Here's a search for the biaxial strain in the (001) plane at which W4Se3S5 (Pm) has a density of 8.03 g/cm³ (tolerance 0.02 g/cm³). All runs are r2SCAN+D3(BJ), done in GPAW. For reference, the setup only allows runs at 0, +1, +2 and +3 %.

The first run, at 0 %, gives 8.28 g/cm³. The value so far is too high. Since stretching a crystal usually lowers its density, the next setting to try is +2 %, which gave 8.02 g/cm³.

This one is inside the tolerance, which ends the search. Interpolated between the runs, the setting for exactly 8.03 g/cm³ is about +1.92 %.